**Searching crystals of four elements for a wanted Young's modulus**

This search goes through 14 crystals of four elements to find a Young's modulus of 65 GPa, within 5 GPa. We calculate the Young's modulus with PET-MAD-S 1.6+D3(BJ) in UPET 0.3.1 for one crystal at a time.

We know the volume per atom of each candidate from earlier calculations, and the table shows these values.

```
candidate    structure  volume per atom (Å³)
W2Mo2TeSe7        P3m1                  21.3
WMoSe3S             Pm                  20.1
InSbTe2Se           Cm                  30.2
Mo4TeSeS6           Pm                  19.0
Rb4SrSe2F2      P4/mmm                  42.7
Ga2Te2ICl         P2/m                  31.9
Y2ScInN4         I-4m2                  13.3
Mo2TeSe2S          R3m                  21.0
AlCd2AgS4        I-42m                  22.8
BiSb3Te4Se2         Cm                  31.4
Sc2InBiTe6          Pm                  31.1
Sc2AlIn3N6          Cm                  14.2
Be2HgTe2Se        Imm2                  24.2
Mg3CdSe2S2          Cm                  24.7
```

Earlier results for crystals of four elements guide the search. In these crystals, the Young's modulus is mostly lower when the volume per atom is larger. Starting with Ga2Te2ICl, we find a Young's modulus of 22 GPa. A smaller volume per atom should raise the value, so we try Mg3CdSe2S2 (24.7 Å³) and find 49 GPa. A linear estimate gives a volume per atom of about 20.4 Å³. WMoSe3S comes nearest among the remaining candidates, with 20.1 Å³, and its result is 84 GPa. Joining the last two results by a straight line, we expect the target at a volume per atom of about 22.6 Å³. AlCd2AgS4, at 22.8 Å³, lies nearest and gives 49 GPa. A linear estimate from the last two results points to a volume per atom near 21.6 Å³. The closest remaining candidate is W2Mo2TeSe7 (21.3 Å³), which yields 67 GPa. This crystal is therefore the one the search looks for.